## What biaxial strain in the (0001) plane brings VMoS4 (P-6m2) to the wanted mean nearest-neighbour distance

The task is to find the biaxial strain in the (0001) plane at which VMoS4 (P-6m2) has a mean nearest-neighbour distance of 2.3520 Å, to within 0.0010 Å. The mean nearest-neighbour distance is calculated with PBE+D3(BJ) in the unnamed plane-wave code. The available settings are -3.6, -2.4, -1.2 and 0 %, and no other values can be run.

A first run is made at 0 %, and it gives 2.3693 Å.
The value so far is too high. Since stretching a crystal usually moves its atoms apart, the next setting to try is -1.2 %, which gives 2.3605 Å.
The linear estimate from the last two runs is about -2.4 %. The closest setting we can use is -2.4 %, and there the result is 2.3523 Å.
This is within the tolerance of the target, so the search ends here.

For reference, all runs from this solution are collected here in the order they were carried out.

| strain (%) | mean nearest-neighbour distance (Å) |
|---|---|
| 0 | 2.3693 |
| -1.2 | 2.3605 |
| -2.4 | 2.3523 |